Which of these 10 crystals of space group I2_12_12_1 that contain phosphorus has a volume per atom of 22.352 Å³, within 0.300 Å³? The volume per atom is calculated for one candidate at a time with r2SCAN in VASP.

The candidates and their known mean atomic mass are as follows.

| candidate | mean atomic mass (u) |
|---|---|
| CdSnAsP | 84 |
| AlGaAsP | 51 |
| CdSiAsP | 62 |
| MgSiAsP | 40 |
| MgSnAsP | 62 |
| ZnSnAsP | 72 |
| CdPbAsP | 106 |
| MgSnSbP | 74 |
| MgGeAsP | 51 |
| CdGeAsP | 73 |

The choice is guided by earlier results for crystals of space group I2_12_12_1 that contain phosphorus. There, crystals with a higher mean atomic mass mostly had a larger volume per atom.

The search opens with MgSnSbP, whose volume per atom is 29.393 Å³.

That is above the target. A crystal with a lower mean atomic mass should help, so AlGaAsP (51 u) is next, giving 21.539 Å³.

Since the result is too low, we turn to CdSiAsP, which has a higher mean atomic mass (62 u). It gives 22.539 Å³.

Found it after three runs. The search ends.